In this example, the question is at which biaxial strain in the (010) plane the density of MgZn3O4 (Amm2) reaches 4.705 g/cm³, within 0.010 g/cm³. To answer it, we run calculations with PBE+D3(BJ) in SIESTA. Keep in mind that runs can only be done at the following settings: -3.6, -2.4, -1.2 and 0 %.

The first calculation, at 0 %, gives 4.678 g/cm³.
So far the value is too low. Since stretching a crystal usually lowers its density, the next setting should lie on the side this points to, so we try -1.2 %. It gives 4.728 g/cm³.
The search ends without a match. The target of 4.705 g/cm³ lies between the results for -1.2 % and 0 %, which are neighbouring settings, but neither result is within the tolerance. The closer one is -1.2 %, with 4.728 g/cm³. A straight line between the two results reaches the target at about -0.6 %.